Ta5N6 (P6_3/mcm): adjusting biaxial strain in the (10-10) plane to reach a prescribed mean nearest-neighbour distance

This search seeks the biaxial strain in the (10-10) plane for which Ta5N6 (P6_3/mcm) has a mean nearest-neighbour distance of 2.1448 Å, with a tolerance of 0.0010 Å. Each run is a PBEsol calculation performed in VASP. Calculations are available only at the following settings: 0, +1.5, +3 and +4.5 %.

The initial setting is 0 %. This gives 2.1377 Å. So far the value is too low. It is known that stretching a crystal usually moves its atoms apart. The search therefore moves to +3 %, and the result is 2.1521 Å.

A straight line through the last two results reaches the target at about +1.5 %. The nearest available setting, +1.5 %, gives 2.1451 Å. This agrees with the target of 2.1448 Å within the tolerance, and the search ends after three runs.